Selection of a crystal with a given band gap from crystals that contain aluminium

Objective: identify which of 16 crystals that contain aluminium has a band gap of 1.973 eV, within 0.200 eV. The band gap is calculated for one candidate at a time with SCAN in VASP.

Values of volume per atom for all candidates are available from earlier calculations and are given in the table.

| candidate | volume per atom (Å³) |
|---|---|
| AlGaSbAs (P3m1) | 26.061 |
| AlGa2SbAs2 (P3m1) | 24.935 |
| Al3GaIn2N6 (Cm) | 12.128 |
| Sc2AlInO6 (R3) | 11.005 |
| CaZrAl2O6 (P4/mmm) | 9.679 |
| AlGaIn2As4 (P-4m2) | 25.346 |
| Nb6AlSn (Pm-3) | 17.838 |
| SrMg2AlIn (I4mm) | 26.500 |
| Al6GaInN8 (C2/m) | 8.979 |
| AlCuO2 (R-3m) | 9.838 |
| AlGaAsN (P3m1) | 16.537 |
| AlB3N4 (P-43m) | 6.952 |
| LuScAl2S6 (P2_1/c) | 19.898 |
| AlAgTeSe (I2_12_12_1) | 27.255 |
| AlInAsP (Pmn2_1) | 24.039 |
| Al2Pt (antifluorite) | 16.797 |

For crystals that contain aluminium, earlier results indicate that volume per atom and band gap mostly move in opposite directions: a larger volume per atom goes with a smaller band gap. This relation is used to select candidates.

1. Candidate 1: AlGaIn2As4. Calculated band gap: 0.579 eV.
2. The value is too low. Nb6AlSn, with its smaller volume per atom of 17.838 Å³, is calculated next and yields 0.000 eV.
3. The outcome for Nb6AlSn does not follow the rule of thumb, so volume per atom cannot be the only relevant quantity. The search continues with the remaining candidates. Since the value falls short of the target, the search moves to a smaller volume per atom. Al6GaInN8, at 8.979 Å³, gives 3.049 eV.
4. A straight line through the last two results puts the target at a volume per atom of about 12.105 Å³. Of the remaining candidates, Al3GaIn2N6 (12.128 Å³) comes nearest. It gives 1.895 eV.

The result agrees with the target of 1.973 eV within the tolerance. This crystal is therefore the one sought, found after four runs.